Among 12 zinc-doped crystals, the aim is one with a substitution energy of 0.98 eV, within 0.10 eV. Candidates are calculated one after another with MACE-MPA-0 in MACE.

Previous calculations provide the change in volume per atom for all candidates, as follows:

```
candidate    crystal structure                      defect  change in volume (%)
TaC                  rock salt  Zn-doped, cell of 54 atoms                 -0.08
HgPt3               Cu3Au type  Zn-doped, cell of 32 atoms                 -1.18
Al3Ga3AsP5                  Cm  Zn-doped, cell of 24 atoms                  0.22
TiNbAl6                 P4/mmm  Zn-doped, cell of 32 atoms                  0.18
MnAl2Si               P6_3/mmc  Zn-doped, cell of 32 atoms                  0.04
Sc2GaN3                 I4/mmm  Zn-doped, cell of 30 atoms                  1.44
Al5NiCu2Ag2                 Cm  Zn-doped, cell of 30 atoms                 -0.06
BN                    wurtzite  Zn-doped, cell of 36 atoms                  5.65
Li7NbO6                     R3  Zn-doped, cell of 28 atoms                  1.26
AlAg                        Pm  Zn-doped, cell of 32 atoms                 -0.18
Sc2Al                 P6_3/mmc  Zn-doped, cell of 36 atoms                 -0.28
Al4NiPt3                    R3  Zn-doped, cell of 32 atoms                  0.95
```

Earlier results for zinc-doped crystals show that those with a larger change in volume per atom mostly have a higher substitution energy. I used this to choose the candidates.

First candidate: Zn-doped Sc2Al, giving 0.37 eV.

The value is too low, so a larger change in volume per atom is needed. Zn-doped Al3Ga3AsP5, at 0.22 %, gives 0.78 eV.

Too low. I moved to a larger change in volume per atom with Zn-doped Al4NiPt3 (0.95 %), which gives 1.03 eV.

This crystal is the one being sought, so the search ends after three runs.